The volume per atom of SiC (P6_3mc) and the pressure that delivers it

The aim here is to find the pressure at which SiC (P6_3mc) has a volume per atom of 10.17 Å³, give or take 0.01 Å³, using calculations with PBEsol in VASP. Any answer has to come from a short list, since runs are available at 0, 2, 4 and 6 GPa and nowhere in between.

At 2 GPa, the starting point, the result is 10.26 Å³. At this point the value is too high. It is well established that pressure lowers the volume per atom, so 4 GPa is the sensible next step. It gives 10.17 Å³. That is within the tolerance, so the search stops here.